This search looks for the biaxial strain in the (001) plane that brings the density of MgF2 (rutile) to 2.97 g/cm³ within 0.01 g/cm³. All runs use PBE in VASP 6.6.1. The available settings were limited to -2, -1, 0, +1 and +2 %.

The search begins at +1 %, with a result of 3.01 g/cm³.

So far the result is too high, and because stretching a crystal usually lowers its density, the search moves to +2 %. There the calculation gives 2.97 g/cm³.

This is within the tolerance, and the search ends after two runs.